### Picking out one of the crystals of space group Cm by its band gap

The question is which of 11 crystals of space group Cm reaches a band gap of 0.881 eV, give or take 0.030 eV. Each candidate gets its own HSE06 calculation in the unnamed plane-wave code. For the structures, we started from ones relaxed with r2SCAN. Here's the mean atomic mass of each candidate, which we already know:

\begin{tabular}{lr}
\hline
candidate & mean atomic mass (u) \\
\hline
GaIn3P4 & 67.3 \\
ZnGaAgSe3 & 80.0 \\
GaAlP2 & 39.7 \\
ZnGaCuSe3 & 72.6 \\
B4AsP3 & 26.4 \\
ZnGaAuSe3 & 94.8 \\
Si9Ge2Sn & 43.1 \\
GaBP2 & 35.6 \\
B6AsN5 & 17.5 \\
ZrHfTi2O8 & 41.1 \\
Ga3In4AsP6 & 66.4 \\
\hline
\end{tabular}

In crystals of space group Cm, the trend from earlier results is that the band gap is mostly smaller where the mean atomic mass is higher. We'll let that guide the choice.

The first candidate is GaBP2, which gives 1.675 eV. The value being too high, the search turns to Si9Ge2Sn, which has a higher mean atomic mass (43.1 u). Its calculated value is 0.874 eV. So the search stops here: this crystal is the one, found after two runs.